Here the question is which of 9 crystals that contain phosphorus has a longitudinal speed of sound of 4.86 km/s, within 0.09 km/s. To answer it, I calculate the longitudinal speed of sound with MACE-MPA-0 in MACE, one crystal at a time.

The table shows the volume per atom of the candidates, taken from earlier calculations.

| candidate | volume per atom (Å³) |
|---|---|
| AlB3P4 (P-43m) | 13.347 |
| Eu3Zn6AsP5 (P31m) | 20.202 |
| CsP2 (cubic Laves) | 24.227 |
| GaPd5P (P4/mmm) | 15.154 |
| Al2Ga3AsP4 (Cm) | 21.348 |
| Al3AsP2O12 (C2) | 14.255 |
| Y4P2Se3 (P-6m2) | 27.379 |
| Al3In3As4P2 (C222) | 25.308 |
| In6As4PN (Pm) | 26.345 |

Earlier results on crystals that contain phosphorus link a larger volume per atom to a lower longitudinal speed of sound in most cases, and I rely on that when picking candidates.

1. My first calculation is for Y4P2Se3, and it gives 4.15 km/s.
2. The result lies below the target. Next I take CsP2, with a smaller volume per atom of 24.227 Å³, and obtain 4.33 km/s.
3. Fitting a straight line through the two latest results, I estimate a volume per atom of about 14.946 Å³. No remaining crystal is closer than GaPd5P, with 15.154 Å³, which gives 4.80 km/s.

So this is the crystal the search was after, and I stop here.